Finding the thickness of a film with (10-10) faces that gives CdTe (wurtzite) a chosen electron affinity

The target is an electron affinity of 3.929 eV for CdTe (wurtzite), within 0.030 eV. The setting to vary is the thickness of a film with (10-10) faces. Each run uses r2SCAN+rVV10 in VASP. The structures used here come from a relaxation with r2SCAN. The search is limited to the settings 4, 7.9, 11.9 and 15.8 Å.

The search begins at 4 Å. This gives 3.444 eV. An extreme setting was tried first. The value there is too low. Only one direction is left open. Setting 7.9 Å is run next. It yields 3.801 eV. The step helped, but not enough. We continue to 11.9 Å. This gives 3.928 eV. This is within the tolerance. The search ends.

The table lists every run described above, in the order in which it was made.

| thickness (Å) | electron affinity (eV) |
|---|---|
| 4 | 3.444 |
| 7.9 | 3.801 |
| 11.9 | 3.928 |